Calculations with PBEsol in ABINIT are carried out on 10 crystals of space group Immm, one at a time, to find one with a band gap of 3.87 eV, within 0.20 eV. Each candidate is listed below together with its mean atomic mass, which is already known.

| candidate | mean atomic mass (u) |
|---|---|
| Zr2HfO6 | 50.8 |
| Ta2VC3 | 74.8 |
| Mn2CoO3 | 36.1 |
| Ca2MgS3 | 33.4 |
| Ca2MgSe3 | 56.9 |
| Ca2MgO3 | 25.4 |
| HfTi3O8 | 37.5 |
| WGe3O8 | 44.1 |
| TaVSi2 | 72.0 |
| Sc3Al2N5 | 25.9 |

Previous calculations on crystals of space group Immm show a tendency for the band gap to be smaller when the mean atomic mass is higher. This tendency informs the choice of the next candidate.

The first calculation is carried out for WGe3O8 and yields a band gap of 0.00 eV. The value lies below the target. The search therefore moves to Sc3Al2N5, whose mean atomic mass of 25.9 u is lower, and obtains 0.53 eV. This is too low, so a crystal with a lower mean atomic mass is chosen next: Ca2MgO3, with a mean atomic mass of 25.4 u. It gives 4.11 eV. After three runs, the workflow stops with no result in the required range. The selection rule, applied to the values computed so far, indicates a mean atomic mass between 25.4 u and 25.9 u for the wanted crystal. None of the candidates not yet computed lies in this range. The value closest to it is 4.11 eV, obtained for Ca2MgO3.